Which of 10 crystals of space group P-4m2 has a minimum direct gap of 2.89 eV, within 0.10 eV? The minimum direct gap is calculated for one candidate at a time. The calculations use SCAN in VASP. The mean atomic mass is already available for all candidates. The table gives it.

| candidate | mean atomic mass (u) |
|---|---|
| GaAlAs2 | 62 |
| HfTiO4 | 48 |
| Al3BSb4 | 72 |
| Mg2TeSe | 64 |
| AlGaIn2As4 | 78 |
| Cd2SeS | 84 |
| Ga2SbP | 73 |
| Cd2TeS | 96 |
| AlGaIn2P4 | 56 |
| ZnBeS2 | 35 |

The choice is guided by earlier results. In crystals of space group P-4m2, the mean atomic mass and the minimum direct gap mostly move in opposite directions. A higher mean atomic mass points to a smaller minimum direct gap. The first calculation is for GaAlAs2. It gives a minimum direct gap of 1.37 eV. Too low. The next candidate needs a lower mean atomic mass. That is ZnBeS2, at 35 u. Its result is 3.63 eV. The last two results define a straight line. That line meets the target at a mean atomic mass near 44 u. So HfTiO4 is next, at 48 u. It yields 2.84 eV. That is close enough to 2.89 eV. So this crystal is the answer. It took three runs.